This section describes how I searched for the strain along [001] under uniaxial stress at which the transverse strain of Ba2NbVO6 (P4/mmm) equals -0.177 % within 0.030 %, with calculations at the PBEsol level in VASP. Only -1.5, -0.75, +0.75 and +1.5 % can be used as settings.

Starting at -1.5 %, I obtain 0.336 %. At this point the result was too high. It is known that a crystal that is stretched in one direction usually shrinks across it, so the next run used -0.75 % and gave 0.165 %.

Drawing a straight line through the two most recent results puts the target at roughly +0.75 %. The nearest setting I can use is +0.75 %. It gives -0.161 %. That is close enough to the target of -0.177 %, and no further runs were needed.